The aim is a volume per atom of 14.063 Å³ (tolerance 0.030 Å³) for Nb2Al3CuRu4 (Amm2), to be reached by adjusting the biaxial strain in the (010) plane. All runs are carried out with VASP at the r2SCAN level. Only the settings -1.6, -0.8, 0, +0.8 and +1.6 % can be used for runs.

A first calculation is made at 0 %, with the result 14.312 Å³. A value that is too high has been obtained up to this point. Given that stretching a crystal usually gives it more volume, the next run is made at -0.8 %. The result is 14.184 Å³.

On a straight line through the last two results the target lies near -1.56 %. This is approximated by -1.6 %, which gives 14.055 Å³. Agreement with the target within the tolerance is reached, and the search is closed, three runs having been made.